### Finding the biaxial strain in the (0001) plane that gives NaLiNb2O6 (R3) the wanted volume per atom

Here we search for the biaxial strain in the (0001) plane that gives NaLiNb2O6 (R3) a volume per atom of 11.938 Å³, within 0.010 Å³. Each run is a calculation with PBE in VASP 6.6.1. Only the settings 0, +0.5, +1 and +1.5 % can be used for the runs, so we have to pick from this list.

At +1.5 %, the first calculation gives 12.029 Å³. So far the value is too high. Here some physics helps: stretching a crystal usually gives it more volume. Following that, we try +0.5 % and get 11.847 Å³.

With a straight line through the two latest results, we expect the target near +1.00 %. The nearest setting we have is +1 %, and there we get 11.937 Å³. Good, that lies within the tolerance of the target value. The search ends here.